# Exercise: tuning the density of BaCu2S2 (I4/mmm) through the biaxial strain in the (001) plane

The density of BaCu2S2 (I4/mmm) depends on the biaxial strain in the (001) plane. We look for the biaxial strain in the (001) plane at which it equals 5.86 g/cm³, within 0.02 g/cm³. All runs use PBEsol in Quantum ESPRESSO. Runs are possible only at the settings -3, -1.5, 0, +1.5 and +3 %.

Start with a run at 0 %. This gives 5.97 g/cm³.

We have a value that is too high. It is known that stretching a crystal usually lowers its density. That points the search toward +1.5 %. With +1.5 % we obtain 5.86 g/cm³. This is within the tolerance. The search ends here.